The aim is to find the strain along [100] under uniaxial stress that gives GeSnO4 (Cmmm) a maximum zone-centre phonon frequency without LO shift of 734 cm⁻¹, to within 1 cm⁻¹. Runs with CHGNet 0.3.0 in the chgnet package settle the question. Runs are available only at the following settings: 0, +0.5, +1 and +1.5 %.

Starting at +0.5 %, the calculation gives 723 cm⁻¹. Since the result lies below the target and one run says nothing about the trend, a second run is made at +1.5 %. It yields 708 cm⁻¹. From a straight line through the two latest results, the target should be reached at roughly -0.23 %. At 0 %, the nearest setting available, the result is 734 cm⁻¹. That falls within the tolerance, which completes the search in three runs.